## Biaxial strain in the (100) plane needed for a chosen maximum zone-centre phonon frequency without LO shift in SiGe (Pmma)

Which biaxial strain in the (100) plane brings the maximum zone-centre phonon frequency without LO shift of SiGe (Pmma) to 474.1 cm⁻¹? We accept results within 2.0 cm⁻¹. Each run is done with SIESTA 5.4.2 at the WC level. The list of possible settings is fixed: -1.2, 0, +1.2 and +2.4 %. Runs at other settings are not possible.

Starting point: +2.4 %. This gives 471.0 cm⁻¹. Run one sat at the edge of the available settings. The value it gave was too low. So the search can only move one way from here. Next up is +1.2 %, which gives 478.7 cm⁻¹. None of the available settings hits the target of 474.1 cm⁻¹. It sits between the results for the adjacent settings +1.2 % and +2.4 %. Both are outside the tolerance. Of the two, +2.4 % is closer, with 471.0 cm⁻¹. Linear interpolation reaches the target at about +1.9 %.